# Locating the strain along [100] under uniaxial stress at which SiGeO4 (Cmmm) attains a prescribed density

For SiGeO4 (Cmmm), the aim is to find the strain along [100] under uniaxial stress at which the density comes to 5.425 g/cm³ within 0.008 g/cm³. Calculations with LDA, carried out in Quantum ESPRESSO, settle the matter. Runs are possible at no settings other than -2, -1, 0, +1 and +2 %, so the question can be answered only to within the spacing of this set.

A first calculation at -1 % yields 5.460 g/cm³. It is known that stretching a crystal usually lowers its density. With the current value too high, this fixes the side on which the search must continue, and the run with 0 % returned 5.420 g/cm³. This meets the target 5.425 g/cm³ within the tolerance, which concludes the search after two runs.